Finding the pressure at which InBN2 (R3m) reaches a target lattice parameter a

Sought: the pressure that brings the lattice parameter a of InBN2 (R3m) to 3.04 Å, within 0.01 Å. Each run uses PET-OMAD-S in UPET. The available settings are 0, 2.5, 5 and 10 GPa. No other setting can be run.

First, 0 GPa: the run gives 3.06 Å. It is known that pressure usually shortens the lattice parameters. Because the current value is too high, the next run used 2.5 GPa and obtained 3.04 Å. This is within the tolerance. The search is complete after two runs.